**Adjusting the biaxial strain in the (111) plane to reach a set Fermi velocity in LuH2 (fluorite)**

We sought the biaxial strain in the (111) plane at which the Fermi velocity of LuH2 (fluorite) reaches 7.23 ×10⁵ m/s to within 0.01 ×10⁵ m/s, using PBEsol calculations in VASP 6.6.1. Runs are available at -1, -0.5, 0, +0.5 and +1 % and at no other settings.

The search started at 0 %, where the value obtained was 7.19 ×10⁵ m/s. The result lies below the target. To establish the trend, a second point was calculated at −0.5 %, giving 7.21 ×10⁵ m/s.

A linear estimate based on the last two runs places the target near −1.00 %. We therefore calculated at −1 %, the closest available setting, and obtained 7.23 ×10⁵ m/s. This meets the target: at −1 %, the value is 7.23 ×10⁵ m/s, reached after three runs.